We look for the strain along a shortest lattice vector under uniaxial stress that brings the minimum direct gap of Sb2Se3 (single layer) to 0.71 eV. A deviation of 0.01 eV is allowed. The method is PBEsol, in Quantum ESPRESSO. We can run the calculation at 0, +1, +2 and +4 % only.

The calculation at 0 % comes first. It gives 0.79 eV. The first value was too high, and it came from an end setting. Only one direction is open. The next run uses +2 % and gives 0.71 eV. The result is close enough to 0.71 eV. The search ends after two runs.